### Search over strain along [1-100] under uniaxial stress for a given transverse strain of In8Te3Se3S2 (P3m1)

This part of the data set records a search for the strain along [1-100] under uniaxial stress that brings the transverse strain of In8Te3Se3S2 (P3m1) to 0.6 %, to within 0.1 %, using calculations with PBE+D3(BJ) in VASP. The settings available for runs are -2.4, -1.2, +1.2 and +2.4 %, and each run uses exactly one of them.

The search begins at +2.4 %, where the result is -0.6 %.

The value so far was too low, and since a crystal that is stretched in one direction usually shrinks across it, the search moved to +1.2 %, which gave -0.3 %.

From a straight line through the previous two points, the target should lie at about -2.4 %. The run at -2.4 %, the closest setting available, returns 0.6 %.

This is within the tolerance of the target, so the search ended here after three runs.